# Screening crystals that contain oxygen for a target density

This search aims to find which of 10 crystals that contain oxygen reaches a density of 5.27 g/cm³, to within 0.20 g/cm³. The calculations use MACE-MPA-0 in MACE 0.3.16, one crystal after another. The mean atomic mass of all candidates is already available and is shown below.

```json
[
  {"candidate": "Mg2SO", "structure": "P4/mmm", "mean atomic mass (u)": 24.2},
  {"candidate": "NaBiO2", "structure": "C2/c", "mean atomic mass (u)": 66.0},
  {"candidate": "Sc2Sn2O7", "structure": "C2/m", "mean atomic mass (u)": 39.9},
  {"candidate": "RhO2", "structure": "rutile", "mean atomic mass (u)": 45.0},
  {"candidate": "HfAl2CdO6", "structure": "P-3m1", "mean atomic mass (u)": 44.1},
  {"candidate": "LaScTa2O8", "structure": "P2", "mean atomic mass (u)": 56.1},
  {"candidate": "Ca2In2O5", "structure": "Ima2", "mean atomic mass (u)": 43.3},
  {"candidate": "HfTi2SiO8", "structure": "C222", "mean atomic mass (u)": 35.9},
  {"candidate": "PdO2", "structure": "fluorite", "mean atomic mass (u)": 46.1},
  {"candidate": "LiNbP3HO10", "structure": "C2", "mean atomic mass (u)": 22.1}
]
```

In earlier calculations on crystals that contain oxygen, a higher mean atomic mass has mostly been accompanied by a higher density, which gives the search a sensible direction. The calculation begins with PdO2 and returns 7.28 g/cm³. The value lies above the target. A lower mean atomic mass is needed, and HfTi2SiO8, with 35.9 u, gives 5.16 g/cm³. This is within the tolerance of the target value, so this crystal is the answer.